For ScAl2GaO6 (R3), the mean nearest-neighbour distance depends on biaxial strain in the (0001) plane. The aim is a value of 1.9097 Å, within 0.0030 Å. The calculations are done with PBEsol in SIESTA 5.4.2. The settings at which a calculation may be performed are restricted to 0, +1.5, +3 and +4.5 %.

The first run is at +1.5 %. It gives 1.9262 Å.

So far the result was too high. It is known that stretching a crystal usually moves its atoms apart. That pointed to 0 % as the next setting. The run gave 1.9088 Å. The target is met within the tolerance. That ends the search after two runs.